My aim was to find the share of Zn replaced by Cd for which the formation energy of Zn4TeSe2S (P-42m) comes to −0.699 eV/atom with an accuracy of 0.004 eV/atom. I did this with r2SCAN in VASP. The settings available to me were 0, 25, 50, 75 and 100 %, and no others.

For a starting point I chose 75 %. This gave −0.708 eV/atom.

The first result was too low. To see which direction would bring it up, I also calculated at 50 % and got −0.722 eV/atom.

Using the last two runs for a linear estimate, I expected the target at roughly 91 %. At 100 %, the closest setting I had, the result was −0.696 eV/atom.

The result is within the tolerance, which ended the search after three runs.